Which of 15 crystals that contain aluminium has a band gap of 3.75 eV, within 0.20 eV? The band gap is calculated with HSE06@PBE in GPAW 26.7.0, one candidate at a time. All structures used here come from an earlier relaxation with PBEsol. For every candidate the mean atomic mass is known in advance. It is given in the table below.

| candidate | structure | mean atomic mass (u) |
|---|---|---|
| Al2GaIn2As5 | C2 | 72.79 |
| AlBAsN | R3m | 31.68 |
| AlBiO3 | P4mm | 56.79 |
| Al3GaSbAs3 | R3m | 62.15 |
| BaHfAl2O6 | P4/mmm | 46.58 |
| Al3Ga5N8 | Cm | 33.85 |
| GaAlSb2 | F-43m | 85.06 |
| Al3Ga3AsP5 | P3m1 | 43.33 |
| Al2GaSb3 | Cc | 81.49 |
| Y3AlO6 | R3 | 38.97 |
| YAlGa2As4 | Pm | 69.38 |
| AlGa2In2As5 | P1 | 77.07 |
| AlAuS3 | Cc | 64.03 |
| LaLuAl2O6 | P4/nbm | 46.38 |
| AlInO3 | P6_3/mmc | 37.96 |

Earlier results for crystals that contain aluminium show that those with a higher mean atomic mass mostly have a smaller band gap. This guides the choice of the next candidate.

The search begins with Al3GaSbAs3, whose band gap is 1.25 eV.

Since the value lies below the target, we take AlInO3, whose mean atomic mass is lower at 37.96 u. Its result is 3.99 eV.

A straight line through the last two results puts the target at a mean atomic mass of about 40.08 u. Of the crystals left, Y3AlO6 comes nearest, at 38.97 u, and gives 6.42 eV.

For Y3AlO6 the value went the wrong way. This shows that mean atomic mass is only a rough guide, and the search continues. Since the value lies above the target, we take AlBiO3, whose mean atomic mass is higher at 56.79 u. Its result is 3.01 eV.

A linear estimate through the last two points gives a mean atomic mass of about 52.92 u. The remaining crystal closest to that is BaHfAl2O6, at 46.58 u. It comes out at 3.85 eV.

This crystal is the one that was looked for, so the search stops here.